Here we search for the biaxial strain in the (001) plane that gives TiCoSb (half-Heusler) a band gap of 0.94 eV, with a tolerance of 0.01 eV, by running PBEsol calculations in FLEUR. Runs are available at 0, +0.8, +1.6 and +2.4 % and at no other settings.

To begin, we try 0 %. The result is 1.11 eV. The value from the first run, made at the end of the range, is too high. The remaining settings all lie on one side, so +1.6 % comes next. It yields 0.99 eV.

A linear estimate from the last two runs points to about +2.27 %. The nearest setting available is +2.4 %, and there the result is 0.94 eV. This is within the tolerance of the target, so the search ends here after three runs.